# On the biaxial strain in the (110) plane required for a given mean nearest-neighbour distance of CsCl (CsCl type)

The aim was a mean nearest-neighbour distance of 3.396 Å for CsCl (CsCl type), to within 0.008 Å, by adjusting the biaxial strain in the (110) plane. The calculations used LDA in VASP. Runs are possible at -4.5, -3, -1.5 and 0 % and at no other settings.

At 0 %, the calculation gives 3.443 Å. At this point the result is too high. It is known that stretching a crystal usually moves its atoms apart, so the search moves to −1.5 %. This gives 3.391 Å.

With the result inside the tolerance, the search stops at this point. If one interpolates between the runs, a value of exactly 3.396 Å corresponds to about −1.36 %.